**Screening crystals of space group P3m1 by elastic constant C33**

Which of 9 crystals of space group P3m1 has an elastic constant C33 of 73.0 GPa, within 6.0 GPa? We calculate the elastic constant C33 one candidate at a time with PET-OMAD-S in UPET. For each candidate, the table gives the mean nearest-neighbour distance known from earlier calculations.

```
candidate,mean nearest-neighbour distance (Å)
GaIn4As3N8,2.0492
ZnCd2Te3,2.7217
Hg4Te2SeS,2.6751
Ga3In2AuBi6,2.7697
Al2InAs2P,2.4368
Ga3As2N,2.2019
TiW3C2N2,2.1540
Si5Ge3PbC3,2.0730
HgZnTe2,2.6840
```

Among crystals of space group P3m1, a larger mean nearest-neighbour distance mostly goes with a lower elastic constant C33, according to earlier results. This guides our choice of candidates.

The search begins with Al2InAs2P and obtains 127.2 GPa. We need a larger mean nearest-neighbour distance and take Hg4Te2SeS, with 2.6751 Å. It returns 78.3 GPa. That matches the target 73.0 GPa within the tolerance, and the search stops at this crystal after two runs.